Wanted is the biaxial strain in the (0001) plane at which the volume per atom of WN (WC type) comes to 9.968 Å³, give or take 0.010 Å³. The answer comes from calculations with AM05 in Quantum ESPRESSO. Runs are possible only at -2.25, -1.5, -0.75 and 0 %.

The first run is at 0 % and gives 10.052 Å³. So far the value is too high. It is known that stretching a crystal usually gives it more volume. This points to -1.5 % as the next setting. The result is 9.875 Å³. By a straight line through the last two results, the target lies at about -0.71 %. The nearest setting available is -0.75 %. There the result is 9.963 Å³. This is within the tolerance of the target. The search ends with three runs in total.